**Pressure as a control on the lattice parameter c of AlInAsP (Pmm2)**

We ask at which pressure the lattice parameter c of AlInAsP (Pmm2) reaches 5.815 Å, within 0.002 Å, and answer this with calculations using PBE in VASP. Only the settings 0, 0.5, 1 and 1.5 GPa enter the calculations, so the answer must come from among them.

We begin at 0 GPa and obtain 5.846 Å.

The value so far is too high. Since pressure usually shortens the lattice parameters, the search moves to 1 GPa, which gives 5.815 Å. This meets the target of 5.815 Å within the tolerance, so no further runs are needed.